## Looking for the right elastic constant C12 among crystals that contain silver

Out of 8 crystals that contain silver, which one comes to an elastic constant C12 of 68 GPa, within 3 GPa? We check the candidates one after another with PBEsol in the unnamed code. Earlier calculations already give the formation energy of each candidate, as listed below.

\begin{tabular}{lr}
\hline
candidate & formation energy (eV/atom) \\
\hline
Ta2Al5Ag (P4/mmm) & -0.103 \\
Al2CuAgTe4 (I-42m) & -0.275 \\
Ca2AlAgS4 (I-42m) & -1.318 \\
In2Ag2SnSb (P-4m2) & 0.001 \\
Mg2GaAgSe4 (I-42m) & -0.808 \\
Ag4SO (P-43m) & -0.021 \\
Li6ZnAg (R-3m) & -0.100 \\
CoCu2Ag (P-6m2) & 0.220 \\
\hline
\end{tabular}

For crystals that contain silver, earlier results show that formation energy and elastic constant C12 tend to rise together: a higher formation energy mostly means a higher elastic constant C12. We use this to pick the next candidate. The first candidate is CoCu2Ag, with an elastic constant C12 of 148 GPa. That is too high, so the next pick has a lower formation energy: Mg2GaAgSe4, at −0.808 eV/atom. It gives 48 GPa. That is too low, so the next pick has a higher formation energy: Al2CuAgTe4, at −0.275 eV/atom. It gives 47 GPa. Al2CuAgTe4 breaks the rule of thumb. Its result lies further from the target, which shows that the formation energy alone does not decide the outcome. Since the value falls short, we look for a higher formation energy and choose In2Ag2SnSb, with 0.001 eV/atom. Its result is 68 GPa. That settles it: this crystal is the one we were after.